### Search over biaxial strain in its plane for a chosen band gap of Sn2SeS (single layer)

Target: a band gap of 0.997 eV for Sn2SeS (single layer), within 0.009 eV. Calculations with PBEsol in VASP search over biaxial strain in its plane. The search is limited to runs at 0, +0.75, +1.5 and +2.25 %.

Starting at 0 % gives 0.922 eV. The first run sat at the edge of the settings and fell short. Only one side is left to try. +0.75 % comes next and yields 1.003 eV. That meets the target of 0.997 eV within tolerance. The search stops here, after two runs.